**Fermi velocity of Ti2Cd (I4/mmm) as a function of biaxial strain in the (001) plane**

Calculations with r2SCAN in the unnamed plane-wave code are used to determine the biaxial strain in the (001) plane at which Ti2Cd (I4/mmm) has a Fermi velocity of 2.742 ×10⁵ m/s, within 0.020 ×10⁵ m/s. Calculations are available only at -0.8, 0, +0.8 and +1.6 %, so the question can be answered only for these settings.

For the first run, at 0 %, the value obtained is 3.018 ×10⁵ m/s. A second run at -0.8 % serves to find the direction, as the first value is too high. This run yields 3.142 ×10⁵ m/s. The last two runs, joined by a straight line, point to roughly +1.78 %. Since +1.6 % is the nearest setting available, it is calculated next and gives 2.751 ×10⁵ m/s. That value is acceptable, and the search is complete.

A complete record of the runs, in the order they were made, is given below.

```
strain (%)	mean Fermi velocity (×10⁵ m/s)
0	3.018
-0.8	3.142
1.6	2.751
```